Finding a crystal with a chosen maximum zone-centre phonon frequency without LO shift among crystals of space group I4_1/amd

Among 9 crystals of space group I4_1/amd, we are looking for one whose maximum zone-centre phonon frequency without LO shift is 473.90 cm⁻¹, to within 20.00 cm⁻¹. Each candidate is calculated in turn with r2SCAN in the unnamed plane-wave code.

Here are the values of volume per atom for the candidates, known from earlier calculations.

| candidate | volume per atom (Å³) |
|---|---|
| ScVO4 | 11.7 |
| ScPO4 | 10.5 |
| LaVO4 | 15.2 |
| HfSiSe4 | 24.6 |
| SrAg2O2 | 16.7 |
| ZrO2 | 14.4 |
| HfSiO4 | 10.8 |
| HfNbC2 | 11.8 |
| HfSiS4 | 20.9 |

Among crystals of space group I4_1/amd, a larger volume per atom usually goes with a lower maximum zone-centre phonon frequency without LO shift, according to earlier results. This helps us decide which candidate to try next.

The first candidate is SrAg2O2, and its maximum zone-centre phonon frequency without LO shift comes out at 537.79 cm⁻¹.

That is too high, so next we take a crystal with a larger volume per atom: HfSiS4, whose volume per atom is 20.9 Å³. It gives 586.19 cm⁻¹.

Here the rule of thumb did not hold, since HfSiS4 moved the result away from the target. The volume per atom is only part of the picture, and the search continues. We are too high, which points to a crystal with a larger volume per atom. With 24.6 Å³, HfSiSe4 fits, and it gives 469.98 cm⁻¹.

So this crystal is the one we were searching for, and we can stop here.